Among 13 gold-doped crystals that contain ruthenium, one with a change in volume per atom of 0.769 %, within 0.060 %, is wanted. The calculations are done with PBEsol in VASP 6.6.1, candidate by candidate.

The table below collects the distance to the site's neighbours of the candidates, taken from earlier calculations.

```
candidate    crystal structure                                                             defect  mean distance to neighbours (Å)
TaRuWMo                  F-43m                                         Au-doped, cell of 32 atoms                            2.782
Al3CoPtRu                 P4mm                                         Au-doped, cell of 24 atoms                            2.787
Co2NiRuSi8              P4/mmm                                         Au-doped, cell of 24 atoms                            2.533
Al4NiPtIrRu               Pmmm                                         Au-doped, cell of 32 atoms                            2.813
Fe2PtRu                 P4/mmm                                         Au-doped, cell of 32 atoms                            2.687
Ru                         fcc                                         Au-doped, cell of 27 atoms                            2.726
Al4Co2AgRu                R-3m                                         Au-doped, cell of 32 atoms                            2.802
Ti2Al2RhRu3             P4/mmm                                         Au-doped, cell of 32 atoms                            2.861
Al2PtRu                Heusler                                         Au-doped, cell of 32 atoms                            2.637
RuB2                      Pmmn                                         Au-doped, cell of 24 atoms                            2.274
NiRuSi4                 P4/mmm                                         Au-doped, cell of 24 atoms                            2.536
AlRu                    P4/mmm  Au-doped, +3% biaxial strain in the (001) plane, cell of 32 atoms                            2.823
NiRuSi2                   P2_1  Au-doped, −2% biaxial strain in the (001) plane, cell of 32 atoms                            2.676
```

The choice of candidate is guided by earlier results for gold-doped crystals that contain ruthenium, in which a larger distance to the site's neighbours mostly came with a smaller change in volume per atom. We begin with Au-doped NiRuSi2. Its change in volume per atom comes out as 1.420 %. Too high. The next choice is Au-doped TaRuWMo, with a larger distance to the site's neighbours of 2.782 Å, and it yields 0.806 %. That is close enough to 0.769 %, and the search among the crystals is complete.